Task: find the pressure that brings the band gap of Tl3BiF6 (Fm-3m) to 1.681 eV. The result may deviate by 0.020 eV. We compute with PBE in CP2K. The available settings are 0, 0.5, 1 and 2 GPa. No others can be used.

First run: at 0 GPa, the value is 1.766 eV. An extreme setting was tried first. The value there is too high. Only one direction is left open. Setting 1 GPa is run next. It yields 1.608 eV. The linear estimate from the last two runs is about 0.54 GPa. We run the nearest setting, 0.5 GPa. The result is 1.686 eV. This is close enough. The search is complete after three runs.